Using GPAW with PBEsol, we search for the pressure that brings the mean nearest-neighbour distance of LaB6 (Pm-3m) to 1.836 Å within 0.002 Å. No setting other than 0, 2.5, 5, 7.5 and 10 GPa can be sampled.

Starting from 0 GPa, the calculation gives 1.846 Å. The value obtained so far is too high. It is known that pressure usually brings the atoms closer together, so the search moves to 5 GPa and obtains 1.828 Å. A straight line through the last two runs reaches the target at about 2.8 GPa. The nearest available setting, 2.5 GPa, gives 1.837 Å. No further adjustment is required, as this result meets the tolerance.

All runs described above are listed below in the order performed.

```
pressure (GPa)  mean nearest-neighbour distance (Å)
0                                             1.846
5                                             1.828
2.5                                           1.837
```